At which share of In replaced by Al does the estimated Vickers hardness of GaIn3Sb2As2 (Pmm2) come to 4.1 GPa, within 0.1 GPa? This is determined from PET-MAD-S 1.6 calculations carried out in UPET 0.3.1. The available runs are restricted to 0, 33.3, 66.7 and 100 %, and no intermediate settings can be computed.

Starting at 100 %, the calculation returns 5.0 GPa. The search began at an extreme of the available settings. The value obtained there was too high, which leaves only settings on one side. Of these, 66.7 % is taken next and gives 4.5 GPa.

A straight line through the last two runs reaches the target at about 40 %. The nearest available setting, 33.3 %, gives 4.1 GPa. The result is within the tolerance, so the search is complete after three runs.